Finding the strain along [001] under uniaxial stress that gives TiPd3 (Cu3Au type) its target c-axis Drude plasma energy

The question for TiPd3 (Cu3Au type) is at which strain along [001] under uniaxial stress its c-axis Drude plasma energy reaches 2.620 eV, within 0.006 eV. We answer it with r2SCAN calculations in the unnamed plane-wave code. We can run the calculations at -1.6, -0.8, +0.8 and +1.6 % and at no other settings.

We start at +1.6 % and get 2.728 eV. Run one was already at the end of the range, and the value was too high. That leaves one direction to go, so the next run used +0.8 %. Result: 2.704 eV. A linear estimate from the last two points puts the target near -2.00 %, so we run the closest setting, -1.6 %, and get 2.617 eV. That result is within the tolerance, which wraps up the search after three runs.

For reference, here are all the runs described above, in the order they were made:

\begin{tabular}{lr}
\hline
strain (\%) & c-axis Drude plasma energy (eV) \\
\hline
1.6 & 2.728 \\
0.8 & 2.704 \\
-1.6 & 2.617 \\
\hline
\end{tabular}